Selection from crystals that contain tin for a given effective electron mass

Search among 9 crystals that contain tin for an effective electron mass of 0.539 mₑ within 0.020 mₑ, calculating one candidate at a time with PBEsol in CP2K 2026.2. Geometries come from an earlier relaxation with r2SCAN. Each candidate already has a calculated minimum direct gap, listed below.

| candidate | minimum direct gap (eV) |
|---|---|
| BaSn2PbO6 (Amm2) | 1.580 |
| SnSiO4 (P-6m2) | 2.755 |
| Ba3HfSn2O9 (P4/mmm) | 1.716 |
| Li2WSnO6 (R3) | 3.055 |
| GaSnBO4 (Pnma) | 3.057 |
| Sc2ZnSnN4 (Pm) | 0.959 |
| Zn2SiSnO6 (R3) | 2.094 |
| HfGe4SnO8 (P2/m) | 1.571 |
| HfGe2SnO8 (I-4) | 2.356 |

For crystals that contain tin, earlier results link a larger minimum direct gap mostly to a larger effective electron mass, which guides the next choice.

First candidate: HfGe2SnO8, effective electron mass 0.276 mₑ. The result is too low, so GaSnBO4 follows, its minimum direct gap larger at 3.057 eV. Result 0.682 mₑ. By a straight line through the last two points, the target lies near 2.810 eV in minimum direct gap. SnSiO4 (2.755 eV) is nearest and gives 0.530 mₑ. That meets the target. The search ends with this crystal after three runs.